## Candidates from crystals that contain hafnium with a required maximum zone-centre phonon frequency without LO shift

Which of 13 crystals that contain hafnium has a maximum zone-centre phonon frequency without LO shift of 342.5 cm⁻¹, within 6.0 cm⁻¹? To find out, we calculate the maximum zone-centre phonon frequency without LO shift of one candidate after another with PBE+D3(BJ) in VASP. Known values of the mean atomic mass for the candidates are collected in this table.

```
candidate,mean atomic mass (u)
ZrHfSe4 (C2/m),97.6
ZrHf2TiS8 (P2/m),62.7
Hf2SeS3 (P3m1),88.7
HfTiSe3S (P3m1),82.6
HfTaSe3S (P3m1),104.7
HfTeSe (P2/m),128.4
Hf3Se2S4 (C2/m),91.3
ZrHfCl8 (P2),55.3
HfPtSe2S2 (Pm),99.3
ZrHfS4 (P-3m1),66.3
Hf3SeS5 (P3m1),86.1
Hf2BrN2Cl (Pmm2),83.4
HfSeS (P2_1/m),96.5
```

Since earlier results for crystals that contain hafnium show that a higher mean atomic mass mostly goes with a lower maximum zone-centre phonon frequency without LO shift, the mean atomic mass serves as a guide in this search.

The first candidate is HfPtSe2S2, and its maximum zone-centre phonon frequency without LO shift comes out as 327.1 cm⁻¹. To bring the value up, we go to a lower mean atomic mass. The candidate ZrHfSe4, at 97.6 u, gives 237.6 cm⁻¹. Against expectation, the result for ZrHfSe4 is further off. The mean atomic mass is only a rough guide, and the search proceeds. To bring the value up, we go to a lower mean atomic mass. The candidate HfTiSe3S, at 82.6 u, gives 324.1 cm⁻¹. Since the value is too low, the next candidate is ZrHf2TiS8, with a lower mean atomic mass of 62.7 u. Its result is 339.8 cm⁻¹. The search is complete after four runs, with this crystal as the result.